# BaSrTi2O6 (Cm): the biaxial strain in the (001) plane required for a prescribed in-plane stress

We sought the biaxial strain in the (001) plane at which the in-plane stress of BaSrTi2O6 (Cm) reaches 3.005 GPa, within 0.400 GPa, using MACE-MPA-0+D3(BJ) calculations in MACE 0.3.16. Runs can be carried out only at -2, -1, +1 and +2 %, with no intermediate settings.

At +1 %, the initial run returns 1.639 GPa.

So far the value is too low. It is known that more stretching needs more tensile stress, and the search therefore continues with +2 %, for which we obtain 3.199 GPa.

The value is within the tolerance, which ends the search.

An exact value of 3.005 GPa would correspond, by interpolation, to about +1.88 %.